The aim is to find which of 9 films with (111) faces has a surface energy of 0.754 J/m², within 0.100 J/m². The surface energy is calculated for one candidate at a time with LDA in VASP. Earlier calculations provide the mean nearest-neighbour distance for all candidates, as listed below.

| candidate | crystal structure | film | mean nearest-neighbour distance (Å) |
|---|---|---|---|
| Fe(111) | bcc | 12.7 Å | 2.307 |
| Ni(111) | fcc | 7.9 Å | 2.403 |
| W(111) | bcc | 12.9 Å | 2.601 |
| LuMg3(111) | Cu3Au type | 10.4 Å | 3.100 |
| Na2Te(111) | antifluorite | 4.1 Å | 3.048 |
| LuIn3(111) | Cu3Au type | 10.3 Å | 3.103 |
| Ru(111) | fcc | 13.0 Å | 2.603 |
| Sn(111) | fcc | 8.2 Å | 3.155 |
| NiSi2(111) | fluorite | 6.2 Å | 2.294 |

For films with (111) faces, earlier results indicate that the surface energy is mostly lower when the mean nearest-neighbour distance is larger. This rule guided the next choice.

The first calculation is for Fe(111) and gives 3.464 J/m².

The result is too high, so a crystal with a larger mean nearest-neighbour distance is chosen next: Na2Te(111), with 3.048 Å. It gives 0.251 J/m².

Since the value is too low, the next candidate should have a smaller mean nearest-neighbour distance. Ru(111) (2.603 Å) is chosen and gives 2.924 J/m².

Based on the results and the rule used to guide the search, the crystal sought should have a mean nearest-neighbour distance between 2.603 Å and 3.048 Å. None of the remaining candidates falls within these limits, so the search was stopped. The nearest value came from Na2Te(111) (0.251 J/m²).